Among 9 crystals of space group R-3m, the task is to find one with a minimum direct gap of 1.608 eV, within 0.080 eV. The minimum direct gap is calculated with RPBE in SIESTA, one candidate at a time. The calculations were performed on crystal structures previously relaxed with PBE. The following table gives the mean atomic mass of every candidate. These values are known beforehand.

```
candidate,mean atomic mass (u)
Y5Al2N7,42.6
Al2Ga5N7,35.8
BaSr2P2O8,38.7
Si3Ge3N8,29.6
Mg2ZnCd4S7,56.3
ScGaN2,35.7
TlBiTe2,167.1
Sc5Al2N7,26.9
ScAlN2,25.0
```

Earlier results for crystals of space group R-3m show that those with a higher mean atomic mass mostly have a smaller minimum direct gap. This guides the choice of candidates. The search begins with Sc5Al2N7. Its minimum direct gap is 1.146 eV. That is too low. A candidate with a lower mean atomic mass is needed, so ScAlN2 (25.0 u) comes next and gives 1.586 eV. This crystal meets the requirement, and the search ends here.